## Finding the share of Ag replaced by Cu at which ZrTiAg (P4/nmm) reaches a chosen volume per atom

Calculations with PET-OMat-S in UPET are used to find out which share of Ag replaced by Cu brings the volume per atom of ZrTiAg (P4/nmm) to 17.480 Å³, to within 0.090 Å³. No settings other than 0, 25, 50, 75 and 100 % can be used in the calculations.

Starting at 50 %, the calculated value is 18.430 Å³. So far the value is too high, and one run cannot tell which way to go. The second run, at 0 %, gives 19.362 Å³. Because the last step was in the wrong direction, 75 %, on the opposite side, is tried next. It gives 17.986 Å³. This moved in the right direction, but not by enough. A run further on, at 100 %, gives 17.487 Å³. This meets the target of 17.480 Å³ within the tolerance, and the search ends.